Adjustment of volume per atom to set the pressure of ZnCu (CsCl type)

At which volume per atom does the pressure of ZnCu (CsCl type) come to -19 GPa, within 1 GPa? Runs with LDA in the unnamed plane-wave code were made to find out. The set of settings was fixed in advance at 11.806, 12.005, 12.516, 13.036 and 14.651 Å³, so runs could be made at these values only.

At 12.005 Å³, the first run gave -2 GPa.

So far the value had been too high. It is known that a smaller volume means a higher pressure. On that basis 12.516 Å³ was chosen next, and it gave -7 GPa.

A straight line through the last two runs reached the target at about 13.74 Å³. The nearest setting available, 13.036 Å³, gave -12 GPa.

The last step had gone the right way but not far enough, so the next run was made further on, at 14.651 Å³. It gave -19 GPa.

The result fell within the tolerance, and no further runs were needed.